**Dependence of the density of NbMo3C2N2 (Pm) on biaxial strain in the (010) plane**

This section locates, by LDA calculations in VASP 6.6.1, the biaxial strain in the (010) plane for which the density of NbMo3C2N2 (Pm) equals 9.022 g/cm³ within 0.020 g/cm³. Calculations are available only at -2.4, -1.6, -0.8 and 0 %.

We begin at 0 %, which gives 8.878 g/cm³. The value so far is too low. Since stretching a crystal usually lowers its density, the next run used -1.6 %, which gave 9.066 g/cm³. The target lies between the results at -1.6 % and 0 %, so the next run is at -0.8 %, which lies between them. It gives 8.973 g/cm³. The target of 9.022 g/cm³ lies between the results for -1.6 % and -0.8 %, which are neighbouring settings, but neither is within the tolerance. The closer one is -1.6 %, with 9.066 g/cm³. Linear interpolation between the two reaches the target at about -1.22 %.